The question is which of 15 crystals of three elements has an effective hole mass of 1.521 mₑ, within 0.050 mₑ. The effective hole mass is calculated for one candidate at a time with PBEsol in GPAW 26.7.0.

The band gap values below come from earlier calculations, one for each candidate.

| candidate | structure | band gap (eV) |
|---|---|---|
| ZrHf2N4 | spinel | 0.656 |
| TiSn3S8 | R-3m | 0.448 |
| CdPbS2 | P-4m2 | 1.027 |
| Ga2GeTe | I-42d | 0.296 |
| Pb7Bi4Se13 | C2/m | 0.383 |
| Hf3TiO8 | I-42m | 3.378 |
| CsTlF2 | P4/mmm | 2.872 |
| MgHg2S3 | Pmn2_1 | 0.314 |
| Al5Sb2As3 | Cm | 0.889 |
| HfPtSi | half-Heusler | 1.281 |
| NaLiH2 | P4/mmm | 3.499 |
| Cd4TeS3 | Cm | 0.363 |
| Ag4SO | P-43m | 0.799 |
| Sc4InN5 | C2/m | 0.690 |
| KBrO4 | I4_1/a | 3.022 |

To choose the next candidate, it helps that for crystals of three elements a larger band gap has mostly gone with a larger effective hole mass in earlier results.

1. First up is TiSn3S8, and its effective hole mass is 0.797 mₑ.
2. That is too low, so the next candidate should have a larger band gap: CdPbS2, with 1.027 eV. It gives 0.804 mₑ.
3. The value is below the target. A crystal with a larger band gap is needed, so I took HfPtSi (band gap of 1.281 eV), and it gives 0.440 mₑ.
4. With HfPtSi the value went the wrong way, contrary to the expected trend. The band gap clearly does not determine everything. Since the result is too low, I moved to a crystal with a larger band gap, namely CsTlF2 (2.872 eV), which gives 0.698 mₑ.
5. Since the result is too low, I moved to a crystal with a larger band gap, namely Hf3TiO8 (3.378 eV), which gives 1.540 mₑ.

That is within tolerance, so this crystal is the answer to the search.